Goal: a density of 9.922 g/cm³ for CoPtSi2 (P2_1), within 0.008 g/cm³, by tuning the biaxial strain in the (010) plane. Calculations: PBE in SIESTA 5.4.2. The settings open to me are 0, +0.75, +1.5 and +2.25 %, and nothing else.

Starting at 0 %, I get 9.973 g/cm³.

The current value is too high, and stretching a crystal usually lowers its density. That points me to +0.75 %, which came out at 9.918 g/cm³.

Close enough to 9.922 g/cm³. Search done.

I estimate by interpolation that exactly 9.922 g/cm³ lies at about +0.695 %.